Which of 10 crystals of three elements has a minimum direct gap of 5.38 eV, within 0.20 eV? To answer this, the minimum direct gap is calculated for one candidate at a time with B3LYP in the unnamed code. The geometries come from an earlier relaxation with PBE.

For all candidates, the mean atomic mass is known already, as listed here.

| candidate | mean atomic mass (u) |
|---|---|
| GaCuSe2 (I-42d) | 73 |
| K2SiF6 (Fm-3m) | 24 |
| MnCO3 (R-3c) | 23 |
| CdSiO3 (Cm) | 38 |
| V2Cd2O7 (C2/m) | 40 |
| HfTiO4 (C2/m) | 48 |
| Na2WO4 (Cmcm) | 42 |
| HfCdO3 (Cm) | 68 |
| InCuSe2 (I-42d) | 84 |
| In2Si2O7 (C2/m) | 36 |

For crystals of three elements, earlier results indicate that the minimum direct gap is mostly smaller where the mean atomic mass is higher. This trend guides the choice. As a starting point, InCuSe2 is calculated, giving a minimum direct gap of 0.86 eV. Too low a result leads to Na2WO4, a candidate with a lower mean atomic mass (42 u). The calculation gives 6.46 eV. Joining the last two results by a straight line gives a mean atomic mass of roughly 50 u for the target. With a mean atomic mass of 48 u, HfTiO4 is the closest of those left, and its result is 5.25 eV. Since its value falls within the tolerance, this crystal is the one sought.